## Reaching a chosen lattice parameter a in SiGe2Sn (R3m) by adjusting share of Ge replaced by C

The question here concerns SiGe2Sn (R3m): what share of Ge replaced by C brings its lattice parameter a to 3.89 Å, give or take 0.04 Å? Calculations with PET-OMAD-S, carried out in UPET, provide the answer. In answering it, we can draw only on calculations at 0, 25, 50 and 100 %, the settings at which runs are possible.

The first run, at 50 %, gives 3.71 Å. Because the value falls short of the target and one point alone does not reveal the trend, we add a run at 25 %, which yields 3.89 Å. Since this is within the tolerance, no further runs are needed, and the search ends after two runs.